Calculations with PBE+D3(BJ) in VASP are used to find the strain along [010] under uniaxial stress at which W3SnTe3Se5 (Pm) attains a mean nearest-neighbour distance of 2.5980 Å, to within 0.0004 Å. Runs can be carried out at -4.5, -3, -1.5 and 0 %, and at no other setting.

The first run, at 0 %, gives 2.6065 Å. It is known that stretching a crystal usually moves its atoms apart. As the result so far is too high, the search moves to -3 %, where the value is 2.6002 Å. Following a straight line through the two latest results leads to about -4.0 %. The nearest setting, -4.5 %, produces 2.5977 Å. The target of 2.5980 Å is thereby met within the tolerance, and the search ends after three runs.